## Share of Na replaced by Li and the Young's modulus of NaBr (rock salt): locating a target value

Find the share of Na replaced by Li for which the Young's modulus of NaBr (rock salt) equals 36 GPa, within 1 GPa. The calculations use PBE and run in VASP. The runs can be done at 0, 25, 75 and 100 %. No other settings are possible.

We start at 25 %. The result is 30 GPa. This is too low. One run does not show which way to go. So a second run is made at 100 %. It gives 41 GPa. By a linear estimate, the target is reached at about 66 %. We take 75 %, the nearest setting. The run gives 36 GPa. The target of 36 GPa is reached within the tolerance. The search ends after three runs.